Which of the crystals of space group P4/mmm has the wanted maximum zone-centre phonon frequency without LO shift

The search covers 10 crystals of space group P4/mmm, looking for a maximum zone-centre phonon frequency without LO shift of 365.0 cm⁻¹ give or take 9.0 cm⁻¹. Each candidate is calculated in turn, with PBE in VASP 6.6.1. From earlier calculations, the candidates have the following values of mean nearest-neighbour distance.

<table>
<tr><th>candidate</th><th>mean nearest-neighbour distance (Å)</th></tr>
<tr><td>NaLaPI</td><td>3.02</td></tr>
<tr><td>Al2CoMo</td><td>2.53</td></tr>
<tr><td>TaNb2AlW4</td><td>2.78</td></tr>
<tr><td>CoRu2Mo</td><td>2.66</td></tr>
<tr><td>BaCaO2</td><td>2.65</td></tr>
<tr><td>AgAuO</td><td>2.27</td></tr>
<tr><td>AlGa</td><td>2.88</td></tr>
<tr><td>Li6S2ICl</td><td>2.51</td></tr>
<tr><td>CaTiSO2</td><td>2.21</td></tr>
<tr><td>TiTaAl2</td><td>2.83</td></tr>
</table>

In earlier results for crystals of space group P4/mmm, the maximum zone-centre phonon frequency without LO shift was mostly lower where the mean nearest-neighbour distance was larger. This rule, limited to crystals of space group P4/mmm, informs the selection.

First candidate: AlGa. It gives 233.0 cm⁻¹. Below the target, so the search moves to a smaller mean nearest-neighbour distance. BaCaO2, with 2.65 Å, gives 351.4 cm⁻¹. Too low. The next candidate should have a smaller mean nearest-neighbour distance, so Li6S2ICl (2.51 Å) is tried. It gives 580.4 cm⁻¹. Above the target, so the search moves to a larger mean nearest-neighbour distance. Al2CoMo, with 2.53 Å, gives 360.9 cm⁻¹. Having found the crystal that meets the target, the search stops after four runs.